We have 12 crystals of three elements and want the one whose Debye temperature is 197 K, within 20 K. Each candidate gets its own PBEsol calculation in the unnamed code, one after another. From earlier calculations we already know the volume per atom of each candidate, which is listed here:

\begin{tabular}{lrr}
\hline
candidate & structure & volume per atom (Å³) \\
\hline
Mg2VO3 & C2/m & 9.3 \\
Li9Bi2Sb & Immm & 17.9 \\
Li3NbS4 & P-43m & 27.2 \\
K6MnCl8 & Fm-3m & 31.0 \\
Ta2MoN3 & P-6m2 & 10.4 \\
LaZnSi & P6\_3/mmc & 21.7 \\
Pt2RhIr & P3m1 & 14.5 \\
SrMgSi & P-6m2 & 26.9 \\
BaCu2S2 & I4/mmm & 18.3 \\
Mg2TeSe & R3m & 29.6 \\
Hf4CN2 & I4/mmm & 13.3 \\
BaTiO3 & R3m & 12.7 \\
\hline
\end{tabular}

For crystals of three elements, earlier results show that the volume per atom and the Debye temperature mostly move in opposite directions, with a larger volume per atom going along with a lower Debye temperature, and that guides the search.

We start with LaZnSi, and its Debye temperature comes out as 379 K. We're above the target, so we pick Mg2TeSe, whose volume per atom of 29.6 Å³ is larger. That gives 207 K. So the search stops here, since this crystal is the one we were after, found after two runs.